**WSe2 (P6_3/mmc): adjusting biaxial strain in the (0001) plane to reach a prescribed volume per atom**

This search seeks the biaxial strain in the (0001) plane for which WSe2 (P6_3/mmc) has a volume per atom of 20.13 Å³, with a tolerance of 0.06 Å³. Each run is a PBE+D3(BJ) calculation performed in GPAW. Within this study, a crystal can be evaluated at -2, -1, 0, +1 and +2 % only.

The first run, at 0 %, gives 19.80 Å³. So far the value is too low. It is known that stretching a crystal usually gives it more volume. The search therefore moves to +1 %, and the result is 20.12 Å³. This is within the tolerance around the target, and no further runs are needed. The search required two runs in total.